## Searching among crystals that contain silicon for a prescribed minimum direct gap

The task is to find one of 8 crystals that contain silicon whose minimum direct gap is 7.55 eV, within 0.30 eV. The minimum direct gap is obtained from calculations with evGW@r2SCAN in VASP, made for a single candidate at a time. It should be said that the structures were not relaxed in these calculations but had been relaxed beforehand with r2SCAN. What is known in advance is the mean atomic mass of each candidate, set out below.

```
candidate  structure  mean atomic mass (u)
MoSi2         P6_222                 50.71
Si4SnC5         P3m1                 29.11
Si3Sn            R3m                 50.74
Si3Ge            R3m                 39.22
CrSi2         P6_222                 36.06
Si4GeC5         P3m1                 24.50
ZnSiO3           R-3                 28.29
Si3GeO8         Pmmm                 23.74
```

Earlier results for crystals that contain silicon show that those with a higher mean atomic mass mostly have a smaller minimum direct gap. This guides the choice among the candidates.

For the first candidate, Si3Ge, the minimum direct gap is found to be 2.01 eV. Since the result falls short of the target, we turn to a lower mean atomic mass and take Si3GeO8, with 23.74 u, which gives 7.83 eV. That agrees with 7.55 eV within the tolerance, so this crystal is the one we were looking for.